Picking one of the films that contain germanium by its ionisation energy

Among 12 films that contain germanium, which one comes to an ionisation energy of 7.71 eV, within 0.10 eV? To find out, WC calculations are run in SIESTA 5.4.2, one crystal at a time. Structural relaxation was done first, with PBEsol, and the calculations here were run on the resulting structures.

The table below collects the band gap for every candidate, as found in earlier calculations.

```
candidate	crystal structure	film	band gap (eV)
TiGeO4(010)	Cmmm	12.9 Å	1.30
SiGe(110)	zinc blende	9.8 Å, H-capped	1.07
ZrPtGe(110)	half-Heusler	10.8 Å	0.16
Si4GeSn(010)	Cm	8.0 Å, H-capped	1.15
SnGeSiC(11-20)	R3m	3.7 Å	0.82
Ge5Sn(010)	Imm2	12.4 Å, H-capped	0.34
MgGeO3(100)	C2/m	21.3 Å	1.93
SiGe2Cl(001)	–	10 Å, H-capped, Cl at the surface	0.72
SiGe2F(001)	–	10 Å, H-capped, F at the surface	0.64
SiGeN2O(001)	P2_1	14.4 Å	2.80
Ge3N4(0001)	P6_3/m	4.6 Å	0.47
CdGeN2(11-20)	P3m1	6.6 Å	0.26
```

Among films that contain germanium, a larger band gap has mostly gone with a higher ionisation energy in earlier results. The search uses this to pick candidates.

First calculated: Ge3N4(0001), giving 5.99 eV. Below the target. Next is TiGeO4(010), with a band gap of 1.30 eV, which is larger. The calculation gives 7.72 eV. This crystal is the one that was looked for, so the search stops here.